Finding the biaxial strain in the (0001) plane at which Li4PCl (R-3m) has the desired band gap

This search concerns Li4PCl (R-3m): which biaxial strain in the (0001) plane brings its band gap to 0.646 eV, within 0.004 eV? Each run is a calculation with vdW-DF-cx in SIESTA. Calculations are possible at -4.5, -3, -1.5 and 0 % and at no other settings.

A first run is made at -1.5 %. It gives 0.637 eV. As the value is below the target and one run cannot show the direction, the next run is at -3 %. The result is 0.604 eV. Since the last step went in the wrong direction, 0 % is tried next. The result is 0.656 eV. Neither -1.5 % nor 0 % gives a result within the tolerance, although the target of 0.646 eV lies between them and no setting exists between the two. Of these, -1.5 % is closer, with 0.637 eV. By a straight line between the two results, the target would be reached at about -0.8 %.